The question here is which of 13 crystals of space group C2/m has a formation energy of -0.61 eV/atom, within 0.08 eV/atom. The formation energy is calculated one candidate at a time with PBEsol in VASP. The following table lists the mean nearest-neighbour distance of each candidate, taken from earlier calculations.

```json
[
  {"candidate": "Cr3SnO8", "mean nearest-neighbour distance (Å)": 1.9022},
  {"candidate": "Sb4Te5Se", "mean nearest-neighbour distance (Å)": 3.0013},
  {"candidate": "BaSrCd4As4", "mean nearest-neighbour distance (Å)": 2.8101},
  {"candidate": "CdPb5Te6", "mean nearest-neighbour distance (Å)": 3.1145},
  {"candidate": "FeCo4", "mean nearest-neighbour distance (Å)": 2.4325},
  {"candidate": "Fe2SeS", "mean nearest-neighbour distance (Å)": 2.3033},
  {"candidate": "Zr5C2N3", "mean nearest-neighbour distance (Å)": 2.2881},
  {"candidate": "TiSn3Te4S4", "mean nearest-neighbour distance (Å)": 2.6281},
  {"candidate": "V3RuO8", "mean nearest-neighbour distance (Å)": 1.8992},
  {"candidate": "AlPb", "mean nearest-neighbour distance (Å)": 2.9785},
  {"candidate": "Ta2NbC3", "mean nearest-neighbour distance (Å)": 2.2124},
  {"candidate": "Sr2PtTeO6", "mean nearest-neighbour distance (Å)": 2.0591},
  {"candidate": "Sc4AlN5", "mean nearest-neighbour distance (Å)": 2.1710}
]
```

The choice of candidates is guided by earlier results for crystals of space group C2/m, in which a larger mean nearest-neighbour distance mostly came with a higher formation energy.

For CdPb5Te6, the first crystal calculated, the result is -0.35 eV/atom. This is too high, so a crystal with a smaller mean nearest-neighbour distance is next: AlPb, whose mean nearest-neighbour distance is 2.9785 Å. It gives 0.20 eV/atom. This does not follow the rule of thumb: AlPb takes the result away from the target. Other factors besides the mean nearest-neighbour distance play a part, and the search goes on. Since the value is too high, the next candidate is FeCo4, with a smaller mean nearest-neighbour distance of 2.4325 Å. Its result is 0.03 eV/atom. To bring the value down, we go to a smaller mean nearest-neighbour distance. The candidate Sr2PtTeO6, at 2.0591 Å, gives -1.75 eV/atom. Following a straight line through the last two results, the target should lie near a mean nearest-neighbour distance of 2.2982 Å. The closest remaining candidate, Fe2SeS at 2.3033 Å, gives -0.16 eV/atom. A straight line through the last two results places the target at a mean nearest-neighbour distance of about 2.2342 Å. The closest remaining candidate is Ta2NbC3 (2.2124 Å), which gives -0.67 eV/atom. It matches the target of -0.61 eV/atom within the tolerance, and the search stops after six runs.